At which biaxial strain in the (0001) plane does the band gap of WMoSeS3 (P3m1) reach 0.685 eV, within 0.040 eV? We answer this with PBE+D3(BJ) calculations in VASP 6.6.1. Keep in mind that runs are possible only at -2, -1, 0, +1 and +2 %.

At 0 %, the starting point, the result is 0.791 eV. Since the result is too high and one run gives no direction, we add a run at +2 %. It gives 0.427 eV. Fitting a straight line through the last two results gives about +0.6 %. The next run is at +1 %, as close as we can get, and it gives 0.607 eV. No available setting meets the target. The neighbouring settings 0 % and +1 % bracket 0.685 eV, yet neither result is within the tolerance. We keep +1 % as the closest, with 0.607 eV, and note that a straight line between the two results crosses 0.685 eV at about +0.6 %.